At which biaxial strain in the (001) plane does the density of TiTaGe2 (Pmm2) reach 9.35 g/cm³, within 0.02 g/cm³? This was determined by PBEsol calculations in VASP. Only the following settings can be computed: 0, +1.2, +2.4 and +3.6 %.

The first run, at 0 %, gives 9.67 g/cm³. The result up to this point is too high. Given that stretching a crystal usually lowers its density, the setting +2.4 % is taken next, and it gives 9.46 g/cm³.

Fitting a straight line to the two most recent points suggests about +3.7 %. The closest setting that can be used is +3.6 %, where the result is 9.36 g/cm³. This value meets the target within the tolerance, and the search is therefore complete.